Calculations with HSE06 in VASP 6.6.1 are used to find the strain along [0001] under uniaxial stress at which the band gap of MgSiSbN (P3m1) comes to 0.94 eV, within 0.01 eV. Relaxation of the crystal structures was carried out earlier with PBEsol. Calculations can be carried out only at the following settings: -2, -1, 0, +1 and +2 %.

A first run was made at 0 %, giving 0.84 eV. A second run at +1 % was needed, because the value was too low and one run alone gives no direction. It yielded 0.75 eV. A linear estimate from the last two runs places the target near -1.1 %. The closest available setting is -1 %, where 0.91 eV was obtained. Since the last step moved in the right direction but fell short, a run further on, at -2 %, was made and gave 0.98 eV. No available setting meets the tolerance. The results for the neighbouring settings -2 % and -1 % enclose the target of 0.94 eV, and the closer of the two is obtained with -1 %, at 0.91 eV. Linear interpolation between them places the target at about -1.4 %.

All runs described above are listed below in the order in which they were carried out.

| strain (%) | band gap (eV) |
|---|---|
| 0 | 0.84 |
| 1 | 0.75 |
| -1 | 0.91 |
| -2 | 0.98 |